**Crystals that contain zirconium: looking for a chosen density**

The aim is a crystal with a density of 6.0 g/cm³, within 0.2 g/cm³, chosen from 9 crystals that contain zirconium. Candidates are calculated one by one with PBEsol in VASP.

The table below lists the mean atomic mass of each candidate, which is already known.

```
candidate,structure,mean atomic mass (u)
Zr5SiN8,R-3m,42.59
Sr2ZrSnO6,P4/m,48.12
Zr3Hf2N5,I4/mmm,70.07
ZrHfSe4,P-4m2,97.60
LiZrPt2,Heusler,122.08
Zr3AlN,Pm-3m,62.93
Zr3HfSi4O4,I4mm,52.37
Zr3Hf3CN5,P2/m,74.27
ZrNbSi2O8,P-4m2,30.69
```

I rely on a pattern seen earlier for crystals that contain zirconium: those with a higher mean atomic mass mostly show a higher density.

The first candidate is Zr3HfSi4O4. It gives 6.7 g/cm³. That is too high, so I turn to a crystal with a lower mean atomic mass: Zr5SiN8, at 42.59 u. It gives 5.6 g/cm³. A straight line through the last two results puts the target at a mean atomic mass of about 46.15 u. Of the crystals left, Sr2ZrSnO6 comes nearest, at 48.12 u, and it gives 5.9 g/cm³. That meets the target 6.0 g/cm³ within the tolerance, so the search ends with this crystal.